Target for Ag5AsBr2 (R-3m): mean nearest-neighbour distance of 2.6850 Å, tolerance 0.0008 Å. The setting varied is pressure. Calculations use PBEsol in the unnamed plane-wave code. We can compute at 0, 0.5, 1 and 1.5 GPa, and at no setting in between.

The starting run, at 0 GPa, yields 2.6953 Å. As pressure usually brings the atoms closer together, a value that is too high calls for a step toward 0.5 GPa. That run gives 2.6898 Å. A straight line through the last two runs reaches the target near 0.94 GPa. Nearest available setting 1 GPa gives 2.6846 Å. This is within tolerance of the target, so the search ends.